**Ionisation energy of films with (110) faces: screening for a target value**

A crystal with an ionisation energy of 5.502 eV (tolerance 0.100 eV) is sought among 13 films with (110) faces. Each candidate is calculated in turn, using PBEsol in Quantum ESPRESSO. The mean nearest-neighbour distance of each candidate, taken from earlier calculations, is listed below.

```
candidate       crystal structure                    film  mean nearest-neighbour distance (Å)
HfSiO4(110)              I4_1/amd                  11.6 Å                                1.716
ZrO2(110)                I4_1/amd                   4.2 Å                                1.966
MgZnO2(110)                P4/mmm                   8.5 Å                                2.110
BP(110)               zinc blende                  12.8 Å                                1.932
Zn2GeO4(110)                I-42d                   7.6 Å                                1.807
CsKSiF6(110)                F-43m                  12.1 Å                                1.958
CsCl(110)               rock salt                   7.3 Å                                3.377
Al5B2N7(110)                    –  11 Å, B at the surface                                1.741
In2Si2O7(110)                C2/m                   5.2 Å                                1.722
InAlN2(110)                P4/mmm                   6.6 Å                                2.091
HgS(110)              zinc blende                  14.6 Å                                2.504
MgSiN2(110)                 I-42d                  14.7 Å                                1.813
Cs2InAgF6(110)              Fm-3m                   9.6 Å                                2.290
```

Previous results show that, for films with (110) faces, the mean nearest-neighbour distances and ionisation energies mostly move in opposite directions: a larger mean nearest-neighbour distance goes with a lower ionisation energy. The choice was made accordingly.

HfSiO4(110) is calculated first: 7.927 eV. Since the result is too high, HgS(110) follows, its mean nearest-neighbour distance being larger at 2.504 Å. It gives 5.481 eV. This result meets the target of 5.502 eV, so the crystal sought has been found, after two runs.